Runs with PET-MAD-S 1.6 in UPET determine at which biaxial strain in the (100) plane the mean nearest-neighbour distance of Si4Ge3Sn (Pm) comes to 2.4056 Å, within 0.0020 Å. The available settings are limited to -1.5, -0.75, 0, +0.75 and +1.5 %.

Starting at +1.5 %, the result is 2.4343 Å. The current value is too high, and stretching a crystal usually moves its atoms apart. The search therefore moves to 0 %, which yields 2.4162 Å. The last two runs, joined by a straight line, point to about -0.88 %. The nearest setting, -0.75 %, gives 2.4062 Å. This satisfies the target within tolerance, and the search ends.